Step by step: choosing the biaxial strain in the (110) plane for a wanted electronic permittivity in LiCl (rock salt)

The task was to find the biaxial strain in the (110) plane that brought the electronic permittivity of LiCl (rock salt) to 3.051, within 0.004. Each run was a PBEsol calculation done in VASP. We could only run calculations at 0, +1.5, +3 and +4.5 %, so we limited the search to these settings.

We started at +3 % and got 3.022. Too low. One run did not tell us the direction, so we made a second one at +1.5 % and got 3.052. That result fell within the tolerance of the target, and we ended the search after two runs. Between the runs, an interpolation gave about +1.55 % as the setting for exactly 3.051.